Crystals of space group Pnma: crystal with a given band gap

Task: among 13 crystals of space group Pnma, find one with a band gap of 4.3 eV (tolerance 0.2 eV). Method: HSE06@PBE, in GPAW 26.7.0, one candidate per run. The crystal structures were relaxed beforehand with r2SCAN.

The mean atomic mass of each candidate is already known:

```
candidate  mean atomic mass (u)
KNaTe                        63
K2PO3F                       25
BiSI                        123
CaH2                         14
SrH2                         30
Cs2PO3F                      52
BiSeCl                      108
RbPbBr3                     106
BaH2                         46
Sr2Si                        68
Sr2Sn                        98
Sr2Ge                        83
NaSbO3                       39
```

Earlier results for crystals of space group Pnma show that those with a higher mean atomic mass mostly have a smaller band gap. This guides the choice among the candidates.

First, BaH2. Result: 3.8 eV.

Too low, so a crystal with a lower mean atomic mass is next: SrH2, with mean atomic mass 30 u. It gives 4.2 eV.

SrH2 meets the target with 4.2 eV, after two runs.